### Selecting a crystal from crystals that contain molybdenum by its formation energy

The task is to find, among 14 crystals that contain molybdenum, one with a formation energy of −0.343 eV/atom to within 0.040 eV/atom. I run SevenNet-l3i5 in SevenNet 0.13.0 for one candidate after another. I list below the known mean nearest-neighbour distance of the candidates, as obtained in earlier calculations.

<table>
<tr><th>candidate</th><th>mean nearest-neighbour distance (Å)</th></tr>
<tr><td>ZrMoN2 (P-6)</td><td>2.15</td></tr>
<tr><td>CoMoSi (half-Heusler)</td><td>2.41</td></tr>
<tr><td>AlCuWMo (F-43m)</td><td>2.68</td></tr>
<tr><td>WMoN2 (Pmma)</td><td>2.19</td></tr>
<tr><td>Zr3CrMo2N6 (P3m1)</td><td>2.20</td></tr>
<tr><td>NiMo (P2/m)</td><td>2.62</td></tr>
<tr><td>ZrNb2Co7Mo3 (R3m)</td><td>2.49</td></tr>
<tr><td>Sr2HfMoN4 (C2/m)</td><td>2.30</td></tr>
<tr><td>RuMoSi (half-Heusler)</td><td>2.50</td></tr>
<tr><td>TaWMo2 (F-43m)</td><td>2.78</td></tr>
<tr><td>RuMo3CN3 (P3m1)</td><td>2.12</td></tr>
<tr><td>Zr2MoN3 (P-3m1)</td><td>2.25</td></tr>
<tr><td>TiCo4Mo (P-6m2)</td><td>2.46</td></tr>
<tr><td>NbMo (Cmmm)</td><td>2.79</td></tr>
</table>

In earlier results for crystals that contain molybdenum, the formation energy was mostly higher when the mean nearest-neighbour distance was larger. This guides the search.

1. My first run is for Zr3CrMo2N6, and the result is −0.815 eV/atom.
2. Below the target. A crystal with a larger mean nearest-neighbour distance comes next, ZrNb2Co7Mo3 with 2.49 Å, giving −0.184 eV/atom.
3. Drawing a straight line through the last two points, I expect the target near a mean nearest-neighbour distance of 2.42 Å. I take CoMoSi, at 2.41 Å the nearest one left, and get −0.305 eV/atom.

The result lies within the tolerance, so this crystal is the one sought.